In this exercise we look for the share of Pt replaced by Rh at which Pt (fcc) has a volume per atom of 13.573 Å³, within 0.070 Å³. The calculations are done with PBEsol in Quantum ESPRESSO. Runs are available only at 0, 25, 50, 75 and 100 %, and no intermediate settings may be used.

The first run, at 0 %, gives 14.974 Å³. The value from the first run, made at an extreme setting, is too high. Because no setting lies further out on that side, the search must turn toward the others, and the next run, with 50 %, gives 14.241 Å³. A linear estimate from the last two points puts the target at roughly 96 %, so the next run is at 100 %, the nearest setting we can use. It yields 13.536 Å³. Since this is close enough to the target of 13.573 Å³, no further runs are needed.